Among 8 crystals that contain tin, one with an elastic constant C11 of 255.1 GPa is wanted. Results within 8.0 GPa count as a match. The elastic constant C11 comes from r2SCAN+D3(BJ)-ATM calculations in the unnamed code, done for one candidate after another.

We begin with known values. The following table gives the volume per atom of each candidate from earlier calculations.

```
candidate	structure	volume per atom (Å³)
SnSeS	P3m1	24.9
SnO	P4/nmm	17.4
SnSiO4	F-43m	22.1
Zn2SnO4	spinel	11.4
SnSiO4	P-42_1m	9.8
SnO2	rutile	12.0
Ge3Sn3N8	R-3m	11.4
Mg2SnO4	spinel	11.2
```

The choice of candidate follows earlier results. For crystals that contain tin, the elastic constant C11 mostly falls as the volume per atom rises.

First, SnSeS is calculated. The result is 120.8 GPa. This result is too low. So the next candidate should have a smaller volume per atom. I chose SnO, with a volume per atom of 17.4 Å³. It gives 107.5 GPa. The result for SnO is further from the target than before. The rule of thumb predicted the opposite. So the volume per atom does not explain everything. The search continues from here. Since the value is too low, the search moves to a smaller volume per atom. The next candidate is SnSiO4 (P-42_1m), with 9.8 Å³. It gives 330.2 GPa. I drew a straight line through the last two results. It meets the target at a volume per atom of roughly 12.4 Å³. SnO2 is nearest to this, with 12.0 Å³, and gives 257.4 GPa. The result lies within the tolerance. This crystal is the answer, found after four runs.